The aim is to find, among 10 crystals of space group I-4, one with a band gap of 6.097 eV, to within 0.200 eV. The band gap is calculated with PBE in GPAW 26.7.0, one candidate at a time. The geometries used were relaxed with PBEsol in advance. The table gives the known mean atomic mass for every candidate.

| candidate | mean atomic mass (u) |
|---|---|
| Li2AlInSe4 | 58.9 |
| LaYScAlO6 | 39.6 |
| In5SbP4 | 82.0 |
| ZnGeSn2N4 | 53.9 |
| AlGaHgTe4 | 115.4 |
| YInAg2H8 | 35.6 |
| Ga4InAs5 | 76.8 |
| AlPO4 | 20.3 |
| BPO4 | 17.6 |
| GaPO4 | 27.4 |

Earlier results for crystals of space group I-4 show that those with a higher mean atomic mass mostly have a smaller band gap, which guides the choice. A first calculation, for GaPO4, gives 5.082 eV. That is too low. The next candidate has a lower mean atomic mass: BPO4 (17.6 u), which gives 7.477 eV. By a linear estimate, the target corresponds to a mean atomic mass of about 23.2 u. Of the remaining candidates, AlPO4 is closest at 20.3 u. Its result is 6.042 eV. The search ends with this crystal, which meets the target after three runs.